The share of K replaced by Cs at which K3TeH (Pm-3m) reaches a target volume per atom

At which share of K replaced by Cs does the volume per atom of K3TeH (Pm-3m) come to 33.1 Å³, within 0.5 Å³? We determine this with PBEsol in GPAW 26.7.0. Calculations are possible at 0, 33.3, 66.7, 83.3 and 100 % and at no intermediate or further settings.

Our first run uses 0 % and returns 29.2 Å³. A first result below the target at the outermost setting leaves only one direction open. The search therefore turns to 66.7 % and finds 36.3 Å³. A linear estimate from the last two runs places the target near 37 %. We run at 33.3 %, the closest setting available, and obtain 33.3 Å³. This is close enough to the target of 33.1 Å³, which ends the search after three runs.